## Which of the crystals that contain zirconium has the wanted effective hole mass

Using r2SCAN+D3(BJ) in the unnamed plane-wave code, candidates from 12 crystals that contain zirconium are calculated one after the other until one has an effective hole mass within 0.030 mₑ of 0.315 mₑ.

Minimum direct gaps for each candidate, from earlier calculations:

| candidate | structure | minimum direct gap (eV) |
|---|---|---|
| KZr2BiO6 | C2/m | 3.601 |
| ZrHf2Se4S2 | Cm | 1.600 |
| SrZrAl2O6 | P4/mmm | 2.757 |
| Zr3HfS8 | P-4m2 | 1.169 |
| SrZrTeO2 | P4/mmm | 2.320 |
| Zr2Hf3SeS9 | Cm | 1.220 |
| Zr3HfSe8 | P-4m2 | 0.713 |
| ZrHf2GeO8 | R3m | 2.832 |
| ZrSnSe2S2 | P3m1 | 1.574 |
| ZrSiC2 | P6_3mc | 1.159 |
| ZrHf2TiO8 | R3m | 2.427 |
| ZrHf4Se8S2 | P3m1 | 1.336 |

Previous data on crystals that contain zirconium link a larger minimum direct gap to a larger effective hole mass in most cases, and that steers which candidate comes next. For Zr2Hf3SeS9, the first candidate, the calculated effective hole mass is 0.746 mₑ. The result lies above the target, so the search moves to a smaller minimum direct gap. ZrSiC2, at 1.159 eV, gives 0.697 mₑ. Too high. Next is Zr3HfSe8, which has a smaller minimum direct gap (0.713 eV), giving 0.312 mₑ. This is the crystal we were looking for, so the search stops here.